Among 9 crystals of space group C2, we look for a band gap of 0.844 eV, within 0.100 eV. One candidate at a time, r2SCAN+D3(BJ) calculations in GPAW 26.7.0 give the band gap. We relax the crystal structures with PBEsol before these calculations.

We start from the mean atomic mass, already known for all candidates:

```json
[
  {"candidate": "InTlTe5", "mean atomic mass (u)": 136.7},
  {"candidate": "Ga2In4As5P", "mean atomic mass (u)": 83.7},
  {"candidate": "AlGa2In2As5", "mean atomic mass (u)": 77.1},
  {"candidate": "Al4N3F3", "mean atomic mass (u)": 20.7},
  {"candidate": "Si2SnO6", "mean atomic mass (u)": 30.1},
  {"candidate": "In4N3F3", "mean atomic mass (u)": 55.8},
  {"candidate": "AlGa2InP4", "mean atomic mass (u)": 50.6},
  {"candidate": "AlGa3InAs5", "mean atomic mass (u)": 72.6},
  {"candidate": "BaSrGa4Te8", "mean atomic mass (u)": 108.9}
]
```

For crystals of space group C2, earlier results link a higher mean atomic mass to a smaller band gap in most cases, and we pick candidates accordingly. First comes AlGa3InAs5, with a result of 0.980 eV. The result is too high. Next comes AlGa2In2As5, whose mean atomic mass is higher at 77.1 u, and it yields 0.795 eV. This crystal meets the target of 0.844 eV, so the search ends after two runs.